The share of Br replaced by Cl is sought at which Cs2CdPbBr6 (P4/mmm) has a band gap of 1.065 eV, within 0.010 eV, using calculations with LDA in PySCF. All structures used here had previously been relaxed with r2SCAN. Calculations are available only at 0, 16.7, 50, 83.3 and 100 %.

Starting at 100 %, the result is 1.092 eV. The first run, at the extreme end of the available settings, gives a value above the target, so only the settings on one side remain. The next is 50 %, which gives 0.930 eV. The results at 50 % and 100 % bracket the target. A run at 83.3 %, between the two, gives 1.059 eV. This lies within the tolerance, and the search ends after three runs. By interpolation between the runs, the setting for exactly 1.065 eV is about 86.3 %.

In order of execution, the runs are as follows.

```
share replaced (%)  band gap (eV)
100                         1.092
50                          0.930
83.3                        1.059
```